The question is at which biaxial strain in the (001) plane the volume per atom of Ni8Si7Ge (Cm) reaches 12.01 Å³, within 0.02 Å³. Calculations with PBEsol in the unnamed code answer it. We can run calculations at the following settings only: -1.6, -0.8, 0, +0.8 and +1.6 %.

We begin with a run at 0 %. This gives 11.97 Å³.

At this point the value is too low. The relevant fact is that stretching a crystal usually gives it more volume. This points to +1.6 % as the next setting. The run gives 12.13 Å³.

One result is above the target and one below, at 0 % and +1.6 %. The next run uses +0.8 %, a setting between them. The result is 12.06 Å³.

Between 0 % and +0.8 % the result passes the target of 12.01 Å³. Neither of these neighbouring settings lands within the tolerance. There is no further setting between them. The closest is 0 %, giving 11.97 Å³. Linear interpolation places the target at about +0.36 %.